Which of 14 crystals that contain selenium has a Young's modulus of 35 GPa, within 1 GPa, is settled here by calculating the candidates one after another with SevenNet-0 in SevenNet.

From earlier calculations, the formation energy is available for every candidate. These values appear in the table that follows.

\begin{tabular}{lr}
\hline
candidate & formation energy (eV/atom) \\
\hline
Pb2SeS (R-3m) & -0.5572 \\
CdSn2Te2Se (P3m1) & -0.3691 \\
Li2Ga2Se3S (C2) & -0.9410 \\
Na3Y3Se2S4 (P-1) & -1.8099 \\
BaPbSeS (R3m) & -1.3335 \\
Pb3SeS2 (P-3m1) & -0.5521 \\
AlGaTeSeS (Cc) & -0.7044 \\
Ca3ZnSe4 (Pm-3m) & -1.5674 \\
ThSbSe (P4/nmm) & -1.2831 \\
InCuSeS (Cc) & -0.4672 \\
Ga2CuAgTeSe3 (P1) & -0.4191 \\
Hg2SeS (Cm) & -0.1651 \\
Ga2CuAgTe3Se (P1) & -0.3348 \\
Cd2TeSe (P3m1) & -0.5444 \\
\hline
\end{tabular}

The choice of the next candidate draws on earlier results for crystals that contain selenium: there, a higher formation energy mostly accompanies a lower Young's modulus.

First, CdSn2Te2Se is calculated, giving a Young's modulus of 39 GPa. Since the value is too high, a crystal with a higher formation energy is chosen next. This is Hg2SeS, with -0.1651 eV/atom, and it gives 29 GPa. Drawing a straight line through the last two results places the target near a formation energy of -0.2875 eV/atom. The closest remaining candidate is Ga2CuAgTe3Se, with -0.3348 eV/atom, which yields 35 GPa. The tolerance is satisfied, which identifies this crystal as the one the search was looking for.